**Ionisation energy of ZnGeN2 (R3m) versus thickness of a film with (11-20) faces: search for a target value**

The ionisation energy of ZnGeN2 (R3m) should reach 5.43 eV, within 0.02 eV. The thickness of a film with (11-20) faces needed for this is found by r2SCAN calculations in VASP 6.6.1. Calculations are available only at 4.8, 6.4, 8 and 9.6 Å.

The run at 4.8 Å comes first and gives 5.77 eV. With the value of the first run too high at the extreme setting, the search can proceed in one direction only. It continues with 8 Å, giving 5.55 eV. The step was too small. Going further, to 9.6 Å, gives 5.42 eV. With the target of 5.43 eV met within tolerance, no further run is needed. The search took three runs.